The aim is to find the pressure that brings the volume per atom of MnHO2 (P2_1/c) to 8.5 Å³ within 0.1 Å³, using r2SCAN calculations performed in GPAW. The available runs are restricted to the settings 0, 4, 8 and 16 GPa.

A first calculation at 16 GPa gives 7.7 Å³.

It is known that pressure lowers the volume per atom. With the present value too low, the appropriate next setting is 8 GPa, and it gives 8.0 Å³.

Since the last step did not go far enough, the setting is advanced to 4 GPa, which yields 8.2 Å³.

The last two results, joined by a straight line, reach the target at roughly -2.0 GPa. At 0 GPa, the nearest available setting, the result is 8.5 Å³.

The result agrees with the target of 8.5 Å³ within the tolerance, so no further run is needed.